The volume per atom of InSb (zinc blende) is to reach 30.912 Å³ within 0.200 Å³. The pressure needed is found by calculations with PBEsol in Quantum ESPRESSO 7.5. Of all settings, only 0, 2, 4, 6 and 8 GPa can be used for runs.

First run at 2 GPa gives 33.117 Å³.
Current value: too high. Because pressure lowers the volume per atom, the search moves to 4 GPa and obtains 31.946 Å³.
A straight line through the last two runs reaches the target at about 5.8 GPa. The nearest available setting, 6 GPa, gives 30.996 Å³.
The search is complete after three runs, as this result lies within tolerance.